The question addressed here is what biaxial strain in the (010) plane gives CdHgTeSe (Pmm2) a volume per atom of 30.68 Å³, to within 0.07 Å³. Each step is a calculation with r2SCAN, carried out in GPAW. The available settings are limited to -4.5, -3, -1.5 and 0 %.

Starting at −3 %, the value obtained is 31.20 Å³. The current value is too high, and stretching a crystal usually gives it more volume. The search therefore continued with −4.5 %, which produced 30.71 Å³. This meets the target within the tolerance, and the search finished after two runs.